The question is which of 9 films with (001) faces that contain oxygen has an electron affinity of 4.96 eV, within 0.20 eV. The electron affinity is calculated with rSCAN in VASP, one candidate at a time. The crystal structures used here had been relaxed beforehand with PBEsol.

For each candidate the band gap is already known from earlier calculations, and these values are collected in the following table.

```
candidate        crystal structure                     film  band gap (eV)
Sc2SnO5(001)                     –   10 Å, O at the surface          3.885
TiO2(001)                     Pnma                   18.1 Å          3.031
SrCa2O3(001)                     –  14 Å, Sr at the surface          2.283
Ca2MgO3(001)                     –  14 Å, Mg at the surface          3.485
CaO(001)                         –  14 Å, Ca at the surface          3.424
GeO2(001)                   rutile                    7.2 Å          1.141
TiSiO4(001)                   P2_1                    4.8 Å          1.209
Sc2SnSe2O3(001)                  –  10 Å, Se at the surface          0.213
TaNO(001)                   P2_1/c                    5.1 Å          2.264
```

Earlier results for films with (001) faces that contain oxygen point to a tendency for the electron affinity to be smaller when the band gap is larger, and the search makes use of this. The calculation for GeO2(001), the first candidate, yields an electron affinity of 6.33 eV. Since the result lies above the target, the next candidate should have a larger band gap. The crystal TaNO(001), with 2.264 eV, gives 4.94 eV. The result lies within the allowed deviation from the target, and this crystal ends the search.